A crystal with the target minimum direct gap among crystals that contain tellurium

I looked for a crystal among 11 crystals that contain tellurium with a minimum direct gap of 0.704 eV, within 0.060 eV, calculating the minimum direct gap for one candidate at a time with r2SCAN in GPAW 26.7.0. The formation energy of each candidate is known from earlier calculations and is listed below.

| candidate | formation energy (eV/atom) |
|---|---|
| Ge4SnTe4Se (Cm) | -0.0958 |
| Ga2SnTe (I-42d) | -0.1996 |
| Sn2TeS3 (C2) | -0.3626 |
| Cd4Te2SeS (P-42m) | -0.6485 |
| Ge2SnTe2Se (Cm) | -0.1479 |
| CdPbTe2 (I4/mcm) | -0.3815 |
| NaBiTe2 (R-3m) | -0.6425 |
| HfSnTe2Se2 (C2) | -0.5701 |
| SrCaTe2 (P4/mmm) | -1.9529 |
| BaTe (rock salt) | -2.0990 |
| CsPt2Te3 (R-3m) | -0.7373 |

Among crystals that contain tellurium, a higher formation energy has mostly gone with a smaller minimum direct gap in earlier results, and I chose candidates accordingly.

For the first candidate, Ga2SnTe, the calculation gives 0.348 eV. Since the result falls short of the target, the next candidate has a lower formation energy. I took HfSnTe2Se2 (-0.5701 eV/atom) and obtained 0.724 eV. That is within the tolerance of the target, and I stopped the search at this crystal.